Using HSE06+BSE in VASP 6.6.1, candidates from 12 crystals that contain oxygen are calculated one after another to find an exciton binding energy of 0.506 eV, within 0.050 eV. Before these calculations, all structures were relaxed with HSE06. Earlier calculations give the refractive index at 589 nm with excitons of each candidate, as listed below.

\begin{tabular}{lrr}
\hline
candidate & structure & refractive index at 589 nm, with excitons \\
\hline
Mg2HfTiO6 & R3 & 2.119 \\
Sr2NbAlO6 & P4/mmm & 2.156 \\
ZrTiO4 & Pmma & 2.465 \\
ScInB2O6 & R-3 & 1.940 \\
SnO2 & P6\_222 & 1.892 \\
NbBiO4 & I4\_1/a & 2.611 \\
TaNbO5 & Cm & 2.140 \\
SrWO4 & I4\_1/a & 1.938 \\
ZrSiO4 & F-43m & 1.619 \\
ZrTiZn2O6 & R3 & 2.246 \\
K2CO3 & P6\_3/mcm & 1.626 \\
Ba3Zr2PbO9 & P-3m1 & 2.268 \\
\hline
\end{tabular}

Earlier results for crystals that contain oxygen show that those with a higher refractive index at 589 nm with excitons mostly have a smaller exciton binding energy, and this guides the choice. The search opens with Ba3Zr2PbO9, which gives 0.718 eV. Too high. Next comes ZrTiO4, whose refractive index at 589 nm with excitons is higher, at 2.465, and its result is 0.503 eV. Thus the crystal being looked for is found after two runs.